### Identifying, among crystals of space group P3_121, a crystal with the required density

To identify, among 11 crystals of space group P3_121, a crystal with a density of 2.5 g/cm³ to within 0.2 g/cm³, PBEsol calculations in Quantum ESPRESSO are carried out for one candidate after another.

For each candidate, the mean atomic mass is available beforehand, as shown below.

```
candidate,mean atomic mass (u)
AlPO4,20
GeO2,35
InAsO4,42
GeSe2,77
Al2O3,20
SiO2,20
CdF2,50
In2O3,56
AlAsO4,28
SnO2,50
GaPO4,27
```

Which candidate to try is decided with reference to crystals of space group P3_121, for which earlier work shows that a higher mean atomic mass is mostly accompanied by a higher density. First in line is InAsO4, with a calculated density of 4.7 g/cm³. This is too high, so a crystal with a lower mean atomic mass is taken next: AlPO4, whose mean atomic mass is 20 u. It gives 2.6 g/cm³. This is the crystal that was sought, and the search ends after two runs.